### A search among crystals of space group R-3m that contain phosphorus for a target volume per atom

Which of 12 crystals of space group R-3m that contain phosphorus has a volume per atom of 21.6 Å³, within a tolerance of 1.0 Å³? To answer this, the volume per atom of individual candidates is calculated in turn with r2SCAN in VASP 6.6.1. The table below gives the mean atomic mass of the candidates, known before the search begins.

| candidate | mean atomic mass (u) |
|---|---|
| Ag3P | 88.6 |
| CaLaPO | 56.5 |
| K4ZnP2 | 40.5 |
| SrCa2P2O8 | 27.5 |
| K2Pb3P | 121.8 |
| Li4PbP2 | 42.4 |
| NaPF4 | 21.7 |
| InP3 | 51.9 |
| Ba2PI | 108.1 |
| CuPF4 | 28.4 |
| BaNa6P | 38.3 |
| TaNb3P4 | 72.9 |

In selecting candidates, use is made of the observation, based on earlier results for crystals of space group R-3m that contain phosphorus, that a higher mean atomic mass is mostly associated with a larger volume per atom. The calculation for Ba2PI, taken first, gives 40.8 Å³. The result is above the target, which points to a crystal with a lower mean atomic mass. For CaLaPO, with a mean atomic mass of 56.5 u, the value obtained is 22.9 Å³. A linear estimate from the last two results puts the target near a mean atomic mass of 52.8 u. The closest remaining candidate is InP3 (51.9 u), which yields 20.4 Å³. The search ends here without success. On the basis of the results so far and the rule that directed the search, the wanted crystal would have a mean atomic mass between 51.9 u and 56.5 u. Among the candidates not yet tried, none lies in this interval. The closest value reached was InP3's, 20.4 Å³.